A crystal among crystals of three elements with the target maximum zone-centre phonon frequency without LO shift

I went looking among 10 crystals of three elements for one with a maximum zone-centre phonon frequency without LO shift of 457 cm⁻¹ (tolerance 9 cm⁻¹), running SevenNet with SevenNet-l3i5 on one candidate after another.

Here is the bulk modulus for each candidate, taken from earlier calculations:

| candidate | structure | bulk modulus (GPa) |
|---|---|---|
| CaAl2Ga2 | C2/m | 55.10 |
| Mn2SiGe | P2_1 | 154.26 |
| Ta2AlRu3 | P4/mmm | 252.79 |
| Co3Ni2Si10 | Immm | 176.95 |
| Al3Co2Cu3 | P-6m2 | 127.65 |
| YVSi2 | Pmc2_1 | 99.62 |
| TiIn3N4 | Pm-3m | 193.56 |
| KPbF3 | cubic perovskite | 42.34 |
| ZrMoSi4 | P2 | 156.22 |
| Zn4Te3Se | P3m1 | 46.34 |

From what we already know about crystals of three elements, a higher maximum zone-centre phonon frequency without LO shift usually comes with a higher bulk modulus. That guided the next pick.

I started with Zn4Te3Se, whose maximum zone-centre phonon frequency without LO shift came out at 194 cm⁻¹. Too low. Next I took TiIn3N4, whose bulk modulus is higher (193.56 GPa), and got 461 cm⁻¹. So this is the crystal I was looking for, and I stopped after two runs.